Using the unnamed code with r2SCAN, we determine the thickness of a film with (010) faces at which the mean nearest-neighbour distance of Nb2AsP (Imm2) comes to 2.5204 Å, allowing a tolerance of 0.0010 Å. Runs are limited to 5.1, 8.5, 11.9 and 15.3 Å, and no intermediate settings are available.

We begin at 15.3 Å, which gives 2.5370 Å.

A value that is too high at the outermost setting leaves only one direction for the search. The next run therefore used 8.5 Å, and the value obtained was 2.5206 Å. This value, 2.5206 Å at 8.5 Å, meets the target of 2.5204 Å, so two runs were sufficient.